### Strain along [100] under uniaxial stress required for a target minimum direct gap in Mg6ZnCdO8 (C2/m)

Search over strain along [100] under uniaxial stress for Mg6ZnCdO8 (C2/m). Goal: minimum direct gap 2.496 eV ± 0.009 eV. Each run uses PBE in VASP. The available settings are limited to 0, +0.75, +1.5 and +2.25 %.

At 0 % the result is 2.608 eV. Run one sat at the edge of the available settings and came out too high. With one side left to search, +0.75 % is next. Result: 2.562 eV.

From a straight line through the two latest results, the target is expected near +1.83 %. At +1.5 %, the nearest setting available, the result is 2.500 eV. The result lies within tolerance. Total: three runs.